**K3TaNb2O9 (Amm2): finding the right biaxial strain in the (100) plane for a target minimum direct gap**

Take K3TaNb2O9 (Amm2). Which biaxial strain in the (100) plane gives it a minimum direct gap of 2.96 eV, to within 0.04 eV? We'll find out by running PBEsol in GPAW 26.7.0. We can't pick any setting we like. We can run at 0, +1.5, +3 and +4.5 %, and only there.

We start at 0 %. That gives 2.25 eV. Too low at the extreme setting. So we can drop that end and look only the other way. +1.5 % is next. The result is 2.49 eV.

Draw a straight line through the last two runs. It hits the target at about +4.4 %. The nearest setting we can use is +4.5 %. There we get 2.96 eV. That is within the tolerance. We stop here.